This section asks which biaxial strain in the (010) plane gives Ti3NbSi2C2 (Pmm2) a volume per atom of 13.60 Å³, within 0.02 Å³. Each run is a PBEsol calculation in VASP. Runs are only possible at the following settings: -0.5, 0, +0.5 and +1 %.

We start at 0 %, which gives 13.49 Å³. So far the value is too low. Since stretching a crystal usually gives it more volume, the next run moves to the side that this points to, with +1 %, and gives 13.70 Å³. A linear estimate from the last two results puts the target near +0.52 %. We therefore run at +0.5 %, the closest available setting, and obtain 13.60 Å³. With the result inside the tolerance around the target of 13.60 Å³, the search is complete.

The following table brings together each of the runs described above, kept in their original order.

```
strain (%),volume per atom (Å³)
0,13.49
1,13.70
0.5,13.60
```